### Finding the biaxial strain in the (110) plane at which BaZrO3 (cubic perovskite) reaches a target mean nearest-neighbour distance

Finding the biaxial strain in the (110) plane at which the mean nearest-neighbour distance of BaZrO3 (cubic perovskite) is 2.2712 Å, within 0.0009 Å, took several PBEsol calculations in VASP 6.6.1, which I describe below. I should add that I can only run the calculations at -1, 0, +1 and +2 % and at nothing in between.

My starting point was 0 %, and the result there was 2.2689 Å. The value so far was too low, and since stretching a crystal usually moves its atoms apart, the next setting had to lie on the side that corrects this. I chose +1 %, which gave 2.2711 Å. Since this lies within the tolerance, the search was complete after two runs.